# Selecting one of the crystals of space group P3m1 by effective hole mass

This section records a search among 14 crystals of space group P3m1 for one with an effective hole mass of 0.124 mₑ, within 0.030 mₑ. Each candidate was calculated in turn with PBEsol in GPAW 26.7.0. Values of the band gap from earlier calculations are available for all candidates. They are listed here.

\begin{tabular}{lr}
\hline
candidate & band gap (eV) \\
\hline
Al7InN8 & 1.421 \\
ZnPbS2 & 0.652 \\
MgPbTeSe & 0.908 \\
SiSn3O8 & 1.892 \\
Zn2CdHgTe4 & 0.329 \\
BeCd3Se2S2 & 0.835 \\
NaAgBr2 & 1.554 \\
Al2InAs3 & 0.794 \\
HgPbS2 & 0.678 \\
ZnCd3Se4 & 0.568 \\
B3BiSbAs & 0.411 \\
Al5InSb4As2 & 0.335 \\
Al8As7P & 1.603 \\
Zn2Cd2Te2SeS & 0.623 \\
\hline
\end{tabular}

I relied on a trend seen in earlier results for crystals of space group P3m1: where the band gap is larger, the effective hole mass is mostly larger as well. I started with HgPbS2, which gives 0.636 mₑ. Since the result is too high, the next candidate has a smaller band gap. I chose Al5InSb4As2 (0.335 eV), which gives 0.140 mₑ. This is the crystal sought, with a value that matches 0.124 mₑ within the tolerance.